## A target formation energy among crystals of four elements

One of 12 crystals of four elements is to be found whose formation energy is -1.219 eV/atom, to within 0.080 eV/atom. PBE calculations in CP2K treat one candidate at a time. Table: mean nearest-neighbour distance for each candidate, from earlier calculations.

| candidate | mean nearest-neighbour distance (Å) |
|---|---|
| LaNiBN (P4/nmm) | 1.91 |
| Ti3V3GaGe (R3) | 2.53 |
| ReMo3Sb2S4 (Pm) | 2.46 |
| Ni3PtSi3Ge (Pm) | 2.34 |
| GeBiSbS4 (I-4m2) | 2.73 |
| ZrZnAl2N4 (Pm) | 1.94 |
| Zn3Cd5SeS7 (P3m1) | 2.48 |
| Ca2TiTaO6 (P4/mmm) | 2.11 |
| Ba2SrSn3O9 (Cmmm) | 2.26 |
| Sc3BiTe4Se2 (Pm) | 2.80 |
| TiTaAlW (F-43m) | 2.77 |
| Zr2V2WMo (C2/m) | 2.79 |

Earlier results for crystals of four elements show that those with a larger mean nearest-neighbour distance mostly have a higher formation energy. This guides the choice.

For Ba2SrSn3O9, the first candidate, the formation energy is -2.042 eV/atom.

The value falls short of the target, so the choice moves to a larger mean nearest-neighbour distance. Ti3V3GaGe (2.53 Å) gives -0.268 eV/atom.

Drawing a straight line through the last two results gives a mean nearest-neighbour distance of about 2.39 Å. The closest remaining crystal is Ni3PtSi3Ge, at 2.34 Å, with -0.460 eV/atom.

After three runs, the search ends without a match. The results so far and the rule that guided the search put the wanted mean nearest-neighbour distance between 2.26 Å and 2.34 Å, but no untried candidate falls in that range. The closest result was that of Ni3PtSi3Ge, at -0.460 eV/atom.